We now ask which of 13 crystals of space group P1 has a band gap of 3.3 eV, within 0.2 eV. The band gap is calculated with HSE06@PBE in GPAW, one candidate at a time. All structures had first been relaxed with PBE, and the calculations were then done on those structures.

The table below lists the mean atomic mass of each candidate, which is already known.

| candidate | mean atomic mass (u) |
|---|---|
| Na2BiSbO4 | 55 |
| Li3TaTe4O12 | 45 |
| AlGa5In2O12 | 40 |
| KNa7B4O10 | 18 |
| Zr3HfO8 | 48 |
| HfSi2GeN4O2 | 40 |
| LiAuS2 | 67 |
| Ba3SrIn4O10 | 62 |
| Ca4Zr4S7O5 | 41 |
| Mg2ZnCdTe4 | 92 |
| AlGa3Sb2P6 | 55 |
| MgZn3Ge2Sn2N8 | 45 |
| LaYTa2O8 | 60 |

The choice is guided by what earlier results show for crystals of space group P1. Within this group, a higher mean atomic mass mostly comes with a smaller band gap.

Our starting candidate is MgZn3Ge2Sn2N8. Its band gap turns out to be 2.1 eV.

That lies below the target, so we look for a lower mean atomic mass. The choice is HfSi2GeN4O2, whose mean atomic mass is 40 u, and the result is 5.1 eV.

The result is above the target. We therefore choose a candidate with a higher mean atomic mass, namely Ca4Zr4S7O5 at 41 u, and obtain 3.3 eV.

This is close enough to the target, so we have found the crystal in question.